At which biaxial strain in the (010) plane does the minimum direct gap of BaTiO3 (Amm2) reach 3.942 eV, within 0.008 eV? We answer this with G0W0@PBE calculations in VASP 6.6.1. The structures were relaxed beforehand with PBEsol. The search is limited to -1.5, -0.75, 0, +0.75 and +1.5 %. Runs at other settings are not possible.

Starting at 0 % yields 3.909 eV.

This is too low. One run does not show which way to go, so we try +1.5 %. It gives 3.999 eV.

The linear estimate is about +0.55 %. We use +0.75 %, the nearest setting, and obtain 3.939 eV.

This is within the tolerance, so the search ends.